The question is at which biaxial strain in the (001) plane the density of Al2RhIr (P4/mmm) reaches 11.00 g/cm³, within 0.02 g/cm³. I approached it with LDA calculations in SIESTA 5.4.2. Please keep in mind that only -1, 0, +1 and +2 % can be computed. Intermediate settings are not accessible.

At 0 %, the calculation gives 11.13 g/cm³. Because stretching a crystal usually lowers its density, and the current value is too high, the appropriate next step is +1 %. The run there gives 11.01 g/cm³. With the result inside the tolerance, the search stops at this point.